One at a time, 12 crystals with the rock-salt structure are examined with WC in SIESTA to find a crystal whose elastic constant C12 comes to 125.0 GPa, within 5.0 GPa.

The table below lists the candidates together with their mean nearest-neighbour distance, as obtained in earlier calculations.

```
candidate,mean nearest-neighbour distance (Å)
LaS,2.9174
ZrC,2.3405
FeTe,2.7060
ScS,2.5761
TiC,2.1533
ScN,2.2373
PbTe,3.2344
CsH,3.1315
NbC,2.2323
CdO,2.3532
NaH,2.4055
NiO,2.0703
```

In crystals with the rock-salt structure, as earlier calculations show, a larger mean nearest-neighbour distance mostly coincides with a lower elastic constant C12. The search takes this tendency as its guide.

1. Beginning with CdO, the elastic constant C12 is found to be 106.2 GPa.
2. The result falls short of the target, and the search turns to a smaller mean nearest-neighbour distance. The choice is NbC, at 2.2323 Å, which yields 126.7 GPa.

This crystal fulfils the requirement, and no further candidates need to be examined.